Selecting among crystals that contain silicon by Young's modulus

Which of 8 crystals that contain silicon reaches a Young's modulus of 180.8 GPa, to within 8.0 GPa? Candidates are calculated in turn with PET-OMAD-S in UPET.

The following table collects the volume per atom of each candidate from earlier calculations.

\begin{tabular}{lrr}
\hline
candidate & structure & volume per atom (Å³) \\
\hline
TiTaSi2C4 & P3m1 & 11.945 \\
Hf5SiN8 & F-43m & 12.191 \\
CoSi & P2\_13 & 10.537 \\
ScNbSi2 & Pmn2\_1 & 16.135 \\
Al7Si & P4/mmm & 15.823 \\
Ag2SiO3 & Cmcm & 14.197 \\
TiPtSi2 & P2\_1/m & 15.271 \\
Ti2TaSi6 & C222 & 13.977 \\
\hline
\end{tabular}

Within crystals that contain silicon, those with a larger volume per atom have mostly shown a lower Young's modulus in earlier results, and the selection follows this rule.

The search opens with CoSi, at 305.8 GPa.

With the result above the target, the search moves to a larger volume per atom and takes Ti2TaSi6 (13.977 Å³), which gives 258.2 GPa.

A value that is too high calls for a larger volume per atom, so Al7Si, whose volume per atom is 15.823 Å³, is calculated next, giving 83.3 GPa.

Following a straight line through the two latest results, the target lies at a volume per atom near 14.794 Å³, so TiPtSi2 (15.271 Å³), the nearest remaining candidate, is tried and gives 182.9 GPa.

This crystal is the one sought, which ends the search after four runs.